The task is to find the pressure that gives Ge2SeS (R-3m) a density of 5.278 g/cm³. The result may differ from the target by 0.020 g/cm³. Each run uses PBE in VASP 6.6.1. We can run calculations at the following settings only: 0, 2, 4 and 6 GPa.

At 6 GPa, the first run gives 5.417 g/cm³. The last value was too high. It is known that pressure raises the density. We therefore try 4 GPa. With this setting the result is 5.284 g/cm³. This is within the tolerance of the target. The search stops here.